The target here is a maximum zone-centre phonon frequency without LO shift of 506.99 cm⁻¹ for Si (P6_3/mmc), accepted within 1.00 cm⁻¹. Runs at different values of the strain along [1-100] under uniaxial stress are calculated with PBEsol in GPAW until one meets it. Runs are available only at the following settings: -1.2, 0, +1.2 and +2.4 %.

The starting point is 0 %, and the result there is 504.03 cm⁻¹.

The result lies below the target. With only one run, the direction is not yet known, so the next run is placed at −1.2 %. It gives 508.89 cm⁻¹.

The target of 506.99 cm⁻¹ lies between the results for −1.2 % and 0 %, which are neighbouring settings, but neither result is within the tolerance. The closest is −1.2 %, with 508.89 cm⁻¹. A straight line between the two results reaches the target at about −0.7 %.